At what strain along [001] under uniaxial stress does the volume per atom of Si3Ge3N8 (C2) reach 10.52 Å³, within 0.01 Å³? Calculations with PET-OMat-S+D3(BJ) in UPET 0.3.1 answer this. Only -2.4, -1.2, 0, +1.2 and +2.4 % are open to calculation.

The first setting tried is 0 %. It yields 10.48 Å³. Current value: too low. Because stretching a crystal usually gives it more volume, we move to +1.2 %. Result: 10.52 Å³. That is within the tolerance, so no further run is needed. Total: two runs.